# A search of crystals that contain indium for a given effective hole mass

Among 10 crystals that contain indium, which has an effective hole mass of 1.481 mₑ, within 0.020 mₑ? We calculate the effective hole mass for one candidate after another with LDA (VWN) in FLEUR. Before the calculations, each structure was relaxed using PBEsol. Values of band gap for the candidates, known from earlier calculations, are given in the table.

```
candidate  structure  band gap (eV)
ScInN2           R3m          1.295
Sc3InN4         R-3m          0.557
ScInN2          R-3m          1.784
YScInN3         I4mm          0.546
Y2ScInN4         R3m          0.758
Al4InN5         R-3m          2.749
Al2InP3         P3m1          1.171
YInN2           R-3m          1.669
La2GaInO6        R-3          3.284
In2AuCl3       P-3m1          0.936
```

Earlier results for crystals that contain indium show that those with a larger band gap mostly have a larger effective hole mass. This guides the choice of the next candidate.

The first run concerns Al4InN5 and gives 0.656 mₑ.

The result is below target, so a larger band gap is called for. La2GaInO6 has 3.284 eV and comes out at 1.480 mₑ.

The result meets the target of 1.481 mₑ, so this is the crystal that was looked for.